Calculations with optB88-vdW in SIESTA 5.4.2 are used to find the share of Ga replaced by B at which AlGa3In2As6 (Cm) attains a lattice parameter b of 3.9028 Å, to within 0.0200 Å. Runs can be carried out at 0, 33.3, 66.7 and 100 %, and at no other setting.

The opening run is made at 33.3 % and gives 4.0501 Å.

As the value exceeds the target and the direction of change is not yet known, a further run at 100 % is made. It yields 3.8034 Å.

By a linear estimate through the last two points, the target lies at about 73 %. The next run therefore uses 66.7 % and gives 3.9162 Å.

With the result inside the tolerance, the search is complete after three runs.